## Selection of a crystal by band gap from crystals that contain oxygen

This search runs through 11 crystals that contain oxygen one at a time, calculating the band gap with HSE06+D3(BJ) in VASP 6.6.1, until one gives 4.39 eV within 0.10 eV. All calculations start from structures relaxed earlier with r2SCAN.

The mean atomic mass of every candidate is already known and is listed below.

| candidate | structure | mean atomic mass (u) |
|---|---|---|
| ZnCdO2 | Pmc2_1 | 52.45 |
| Na2BiSbO6 | R3 | 47.27 |
| Au2O | Pn-3m | 136.65 |
| Cu2O | Pn-3m | 47.70 |
| ZnSnO3 | R32 | 46.42 |
| Na3PO4 | Pnma | 20.49 |
| MgZn5O6 | C222 | 37.27 |
| SrSiO3 | cubic perovskite | 32.74 |
| MgSnO3 | R32 | 38.20 |
| AlBiO3 | cubic perovskite | 56.79 |
| SrSnO3 | cubic perovskite | 50.87 |

Among crystals that contain oxygen, a higher mean atomic mass has mostly gone with a smaller band gap in earlier results. The search uses this as a guide.

The first candidate is ZnCdO2. Its band gap comes out as 1.55 eV. The value is too low. The candidate Na3PO4 has a lower mean atomic mass, 20.49 u, and its result is 5.68 eV. A straight line through the two latest results gives a mean atomic mass of about 30.47 u. SrSiO3 comes nearest with 32.74 u, and its result is 4.64 eV. Linear estimate from the last two results: a mean atomic mass of about 35.68 u. The closest remaining candidate is MgZn5O6, at 37.27 u. Result: 2.80 eV. Total: four runs. Expected mean atomic mass of the wanted crystal, from the data and the guiding rule: 32.74 u to 37.27 u. No untried candidate lies within these bounds, so the search closes here. The closest result was that of SrSiO3, with 4.64 eV.